At which pressure does the density of BaTe (rock salt) come to 5.39 g/cm³, within 0.01 g/cm³? Calculations with PBEsol, run in GPAW 26.7.0, are used to find out. Runs can be carried out at 0, 0.5, 1 and 2 GPa, and nowhere in between.

The search begins at 0 GPa, which gives 5.23 g/cm³. At this stage the result is too low. It is known that pressure raises the density, so the search moved to 1 GPa, which gave 5.39 g/cm³. This meets the target within the tolerance, so the search is complete after two runs.